We want the biaxial strain in the (001) plane at which BaCdAs2O7 (P-1) has a band gap of 2.69 eV, within 0.01 eV. The calculations for this are done with PBE in VASP. Keep in mind that the structures were first relaxed with PBEsol, and only then were the values calculated with another method. Only the settings -1.5, 0, +1.5 and +3 % can be used for the runs, so we have to pick from this list.

The first run, at 0 %, gives 2.66 eV.

This value is below the target. With only one run, we cannot yet tell which direction helps, so we try +3 % next and get 2.57 eV.

A straight line through the last two runs reaches the target at about -1.0 %. The nearest setting available is -1.5 %, and it gives 2.69 eV.

This falls within the tolerance, so the search is finished.